# Search among films that contain silver for a given work function

Which of 9 films that contain silver has a work function of 4.28 eV, within 0.04 eV? We calculate the work function for one candidate at a time with PBE in the unnamed code.

The table lists the mean nearest-neighbour distance of each candidate from earlier calculations.

```json
[
  {"candidate": "Ag2O(11-20)", "crystal structure": "CdI2 type", "film": "12.8 Å", "mean nearest-neighbour distance (Å)": 2.29},
  {"candidate": "Mg2ZnAg(110)", "crystal structure": "Heusler", "film": "9.4 Å", "mean nearest-neighbour distance (Å)": 2.87},
  {"candidate": "Ag2F(11-20)", "crystal structure": "CdI2 type", "film": "4.6 Å", "mean nearest-neighbour distance (Å)": 2.44},
  {"candidate": "CoAgSn2(010)", "crystal structure": "Pmn2_1", "film": "13.8 Å", "mean nearest-neighbour distance (Å)": 2.66},
  {"candidate": "AgAuPd(001)", "crystal structure": "–", "film": "12 Å, Ag at the surface", "mean nearest-neighbour distance (Å)": 2.82},
  {"candidate": "TiAgGe(10-10)", "crystal structure": "–", "film": "12 Å, Ag at the surface", "mean nearest-neighbour distance (Å)": 2.61},
  {"candidate": "CsYAg8(010)", "crystal structure": "C2/m", "film": "7.1 Å", "mean nearest-neighbour distance (Å)": 2.92},
  {"candidate": "ZnAgPt2(110)", "crystal structure": "P4/mmm", "film": "6.1 Å", "mean nearest-neighbour distance (Å)": 2.67},
  {"candidate": "GaAg2Sn(11-20)", "crystal structure": "P-6m2", "film": "6.5 Å", "mean nearest-neighbour distance (Å)": 2.69}
]
```

For films that contain silver, earlier results link the two properties. Those with a larger mean nearest-neighbour distance mostly have a smaller work function. The next candidate is chosen on this basis.

We start with CoAgSn2(010). It gives 4.43 eV. This is too high. So a crystal with a larger mean nearest-neighbour distance is next: ZnAgPt2(110), with 2.67 Å. It gives 4.91 eV. Against the rule of thumb, ZnAgPt2(110) moved away from the target. Other factors than mean nearest-neighbour distance matter too. We go on. Since the value is too high, we turn to CsYAg8(010), with a larger mean nearest-neighbour distance of 2.92 Å. The result is 3.67 eV. A straight line through the last two results points to a mean nearest-neighbour distance of about 2.80 Å. So AgAuPd(001), with 2.82 Å, is next. This gives 4.27 eV. The search is complete. This is the crystal it was looking for.